The question addressed is at which share of Al replaced by Y the mean nearest-neighbour distance of Al2O3 (R-3c) reaches 1.900 Å, within 0.020 Å. This is answered by r2SCAN calculations in the unnamed code. Calculations can be carried out only at the following settings: 0, 25, 50, 75 and 100 %.

A first run was made at 75 %, giving 2.034 Å. A second run at 25 % was needed, because the value was too high and one run alone gives no direction. It yielded 1.903 Å. As the target is reached within the tolerance, the search is stopped. Two runs were made in all.